The question was which of these 15 crystals of three elements reaches a band gap of 3.56 eV, give or take 0.20 eV. I worked through them one by one with rev-vdW-DF2 in CP2K. I should mention that the geometries were relaxed beforehand with PBEsol.

I already had the mean atomic mass for all of them:

| candidate | mean atomic mass (u) |
|---|---|
| Nb3V3As2 (R32) | 73 |
| InCuAg2 (P3m1) | 99 |
| HfSiSe (P4/nmm) | 95 |
| GeSn5N8 (Pm) | 56 |
| TaNbRu2 (P4/mmm) | 119 |
| Si5Ge6Sn (Cm) | 58 |
| Si2GeN4 (P2_1/m) | 26 |
| Al2GaCu2 (P3m1) | 50 |
| ZrSi2O6 (C2) | 27 |
| ZrHfO4 (I4_1/a) | 56 |
| TiAl2Ag (P3m1) | 52 |
| Hf2SN2 (P-3m1) | 83 |
| ZrHfO4 (Pmmn) | 56 |
| ScAgO2 (P6_3/mmc) | 46 |
| ZnSn2F6 (Immm) | 46 |

I chose with one rule in mind: for crystals of three elements, earlier results show the mean atomic mass and the band gap mostly move in opposite directions, so a higher mean atomic mass points to a smaller band gap. The first crystal I calculated was TiAl2Ag, which gave 0.00 eV. As the last result was too low, the search moved to a lower mean atomic mass and took Si2GeN4 (26 u), giving 3.66 eV. That makes this the crystal I was after, matching 3.56 eV closely enough.